Using HSE06 in VASP, we calculate the minimum direct gap of 12 crystals with the rock-salt structure one at a time until we find one at 6.58 eV, within 0.20 eV. The crystal structures were relaxed beforehand with PBEsol, a different method from the one used for these values. For each candidate we already know the mean atomic mass, as shown below.

```
candidate,mean atomic mass (u)
YbSe,126.0
RbBr,82.7
AgI,117.4
MgO,20.2
MgTe,76.0
NaF,21.0
KF,29.0
NaI,74.9
NaCl,29.2
CdS,72.2
SrSe,83.3
AgBr,93.9
```

Among crystals with the rock-salt structure, a higher mean atomic mass has mostly gone together with a smaller minimum direct gap in earlier results. That trend helps decide which candidate to try next.

Our first calculation was for KF. Its minimum direct gap is 8.36 eV.

Since the value is too high, we picked CdS, which has a higher mean atomic mass of 72.2 u. The result is 3.02 eV.

That is too low, so the next candidate should have a lower mean atomic mass. We chose NaCl, whose mean atomic mass is 29.2 u, and it gives 6.57 eV.

This is within the tolerance, so this crystal is the one sought.